Search of crystals of space group C2/m by net spin moment per atom

We look for a crystal with a net spin moment per atom of 1.130 μB, allowing 0.050 μB. There are 10 candidates, all crystals of space group C2/m. The calculations use PBEsol in VASP 6.6.1, one candidate at a time.

Earlier calculations provide the density of states near the Fermi level. The table shows it for each candidate.

| candidate | DOS within 0.2 eV of the Fermi level (states/eV per atom) |
|---|---|
| Sr2TaRuO6 | 0.35 |
| RuSnPb2O6 | 0.45 |
| Co5Rh | 1.29 |
| Al2CoRh | 0.77 |
| Mn3Ga2Fe3 | 0.93 |
| Ca2ScRuO6 | 0.17 |
| Co2Cu | 0.90 |
| CoCu5 | 0.84 |
| Co3Cu2 | 1.05 |
| AlRuSb2O6 | 0.34 |

We choose by density of states near the Fermi level. For crystals of space group C2/m, a higher density of states near the Fermi level has mostly gone with a larger net spin moment per atom.

1. We begin with RuSnPb2O6 and get 0.200 μB.
2. Below the target. The next candidate, Mn3Ga2Fe3, has a higher density of states near the Fermi level of 0.93 states/eV per atom. It gives 1.258 μB.
3. The result is above the target. We pick a crystal with a lower density of states near the Fermi level. This is CoCu5, at 0.84 states/eV per atom. It gives 0.221 μB.
4. Draw a straight line through the last two results. It meets the target at a density of states near the Fermi level of about 0.92 states/eV per atom. So we try Co2Cu, whose density of states near the Fermi level is 0.90 states/eV per atom. It gives 1.039 μB.

Step back over the results. The rule and the values so far bound the density of states near the Fermi level from 0.90 states/eV per atom to 0.93 states/eV per atom. No untried candidate fits inside these bounds. Best value reached: 1.039 μB, for Co2Cu. Runs made in total: four runs.